It is asked which of 14 crystals of space group Cm has a formation energy of -1.981 eV/atom, within 0.100 eV/atom. The formation energy is calculated with SevenNet-0+D3(BJ) in SevenNet for one candidate at a time.

For each candidate, the volume per atom has already been calculated. The values are given below.

\begin{tabular}{lr}
\hline
candidate & volume per atom (Å³) \\
\hline
CdH2O2 & 10.04 \\
AlGa3P4 & 20.17 \\
Bi3SbTe4S2 & 30.22 \\
YSc4InN6 & 11.99 \\
YSc4AlN6 & 11.33 \\
SrHfTaNbO8 & 14.12 \\
HfTiO4 & 13.35 \\
ScGaO3 & 11.36 \\
Al4SbAs3 & 24.09 \\
AlGaSe3 & 22.15 \\
SrCaSnPbO6 & 13.91 \\
MgSnO2 & 17.04 \\
Ga4GeSb2Te & 27.77 \\
ZrSnPb2O6 & 14.43 \\
\hline
\end{tabular}

Earlier results for crystals of space group Cm show that those with a larger volume per atom mostly have a higher formation energy. This is used to guide the choice of candidates. For the first candidate, AlGaSe3, the calculation gives -0.648 eV/atom. Since the value exceeds the target, a candidate with a smaller volume per atom is chosen, namely SrCaSnPbO6 (13.91 Å³). The calculation yields -2.104 eV/atom. A straight line through the last two results places the target at a volume per atom of about 14.61 Å³. Of the candidates left, ZrSnPb2O6 comes nearest, with 14.43 Å³, and it gives -2.030 eV/atom. The result lies within the tolerance of the target, so this is the crystal that was looked for, and the search is concluded after three runs.